Sought is a crystal among 9 films that contain zirconium whose density of states near the Fermi level is 0.506 states/eV per atom (within 0.020 states/eV per atom). Candidates are calculated one after the other with PBE, using VASP 6.6.1. Values of mean nearest-neighbour distance, known for each candidate from previous calculations, are summarised in the following table.

```
candidate	crystal structure	film	mean nearest-neighbour distance (Å)
ZrN(001)	rock salt	6.9 Å	2.23
Zr3Ru2WSi3(010)	Amm2	17.8 Å	2.58
ZrCuSiAs(100)	P4/nmm	7.3 Å	2.51
CaZrCu2Sn2(11-20)	R3m	6.7 Å	2.69
YbZrSi2(010)	Amm2	8.2 Å	2.64
MgZr2TiBi2(100)	Immm	8.3 Å	2.98
Zr2HfCN2(001)	Immm	4.9 Å	2.23
Zr2AlN(10-10)	P6_3/mmc	8.5 Å	2.38
ZrHfTiN3(010)	Imm2	9.0 Å	2.15
```

Earlier results for films that contain zirconium show that those with a larger mean nearest-neighbour distance mostly have a higher density of states near the Fermi level. This was used to guide the choice of candidates.

A first calculation for ZrHfTiN3(010) yields 0.467 states/eV per atom.

The value lies below the target, and a candidate with a larger mean nearest-neighbour distance is taken: ZrN(001) (2.23 Å), which gives 0.330 states/eV per atom.

The result for ZrN(001) moved away from the target, against the rule of thumb, so the mean nearest-neighbour distance is not all that counts. The search is continued. Since the value is too low, a larger mean nearest-neighbour distance is looked for. ZrCuSiAs(100) (2.51 Å) is chosen and gives 0.509 states/eV per atom.

With this, the sought crystal is found, and no further candidates were calculated.